At which pressure does BN (R3m) have a minimum optical phonon frequency of 703 cm⁻¹, within 1 cm⁻¹? To find out, we run LDA calculations in SIESTA at several settings. Here the available settings are 0, 1.5, 3 and 4.5 GPa, and results exist for no others.

The search opens with a run at 0 GPa, which gives 724 cm⁻¹. We started at one end of the available settings, and the value there is too high. Only the settings on the opposite side can help, so the next run uses 1.5 GPa and yields 713 cm⁻¹. Taking the last two runs as points on a straight line puts the target at roughly 2.9 GPa. Running at 3 GPa, as near to that as the settings allow, gives 704 cm⁻¹. Since this lies within the tolerance of the target value, we stop here, having made three runs in total.